Using GPAW with PBEsol, I determine which of 15 crystals of space group Amm2 has a band gap of 1.391 eV, to within 0.100 eV, by calculating one candidate after another. The geometries had been relaxed with r2SCAN before I ran these calculations.

The table lists the known mean atomic mass of each candidate.

```
candidate   mean atomic mass (u)
In4As3P                     89.4
ZrHf3Si8                    70.9
Ni2Pd4Ge3                   84.6
PtWMoSi3                    93.2
AlGaW2B2                    81.0
NbAlPb2O6                   63.0
AlGa2InAs4                  72.6
Ga4As3P                     66.8
AlGaIn6S8                   65.1
CsScHf2O6                   63.1
Hf2SnPb3O9                  82.8
Zr2SnPb3O9                  71.1
SnH5CI3N2                   45.4
Al4As3P                     45.5
ZrSiGe2O6                   36.1
```

In earlier results for crystals of space group Amm2, the ones with a higher mean atomic mass have mostly shown a smaller band gap. This guides which candidate I try next.

For the first candidate, AlGa2InAs4, the result is 0.336 eV. The last value is too low. I continue with NbAlPb2O6, whose mean atomic mass of 63.0 u is lower, and get 1.363 eV. This crystal is the one I was looking for, so the search ends here.